Runs with PET-OMat-S in UPET determine at which share of Si replaced by C the mean nearest-neighbour distance of Si (diamond) comes to 1.54 Å, within 0.04 Å. Results can be obtained for 0, 25, 50, 75 and 100 %, but not for intermediate or other settings.

The run at 75 % comes first and gives 1.70 Å. This lies above the target. To find the direction, a second run is made at 50 %, which gives 1.89 Å. By linear estimate from the last two runs, the target lies at about 96 %. The run at 100 %, the nearest setting available, gives 1.55 Å. This lies within the tolerance, and the search is complete.